This section finds, by PBE calculations in CP2K, the biaxial strain in the (001) plane at which the density of CdS (zinc blende) comes within 0.01 g/cm³ of 4.65 g/cm³. Calculations are available only at -3.6, -2.4, -1.2 and 0 %.

The first run, at 0 %, gives 4.59 g/cm³. It is known that stretching a crystal usually lowers its density. As the value so far is too low, the search continued with -1.2 %. The result was 4.62 g/cm³.

By a linear estimate from the two latest runs, the target lies at about -2.4 %. The run is made at -2.4 %, the nearest possible setting, and gives 4.66 g/cm³. This is within the tolerance of the target, and the search ends.